We now seek, among 12 crystals that contain oxygen, a crystal with a volume per atom of 14.500 Å³, allowing 0.200 Å³. The volume per atom is obtained with CHGNet 0.3.0 in the chgnet package for one candidate after another. Before any calculation, we have the mean atomic mass of each candidate, as listed below.

```
candidate   structure  mean atomic mass (u)
KMgCO3F         P-6m2                    20
Bi2TeO2        I4/mmm                   116
Sr3Ru2O7       I4/mmm                    48
Zn2CdO3        Cmc2_1                    49
CrO2           P4_2nm                    28
Li2ZnO2         P-3m1                    22
NbCrS2O10          P4                    26
Hf3SnO8         P-43m                    65
Co2NiPdO4        P2/m                    43
SrSc2HfO6        Imm2                    45
ZrTiCoNiO6         R3                    35
BaSrMn2O6       P-6m2                    43
```

Within crystals that contain oxygen, earlier results show a higher mean atomic mass mostly paired with a larger volume per atom, and this is what guides the choice here.

1. First we calculate Co2NiPdO4, which gives 10.463 Å³.
2. The result lies below the target. We therefore turn to a crystal with a higher mean atomic mass, namely Hf3SnO8 (65 u), and obtain 11.265 Å³.
3. The value falls short, so we pick Bi2TeO2, whose mean atomic mass is higher at 116 u. It yields 20.971 Å³.

At this point the search ends without a match. The results so far, together with the rule that guided the search, indicate that the crystal we want should have a mean atomic mass between 65 u and 116 u. None of the untried candidates falls in that range. The closest result came from Hf3SnO8, at 11.265 Å³.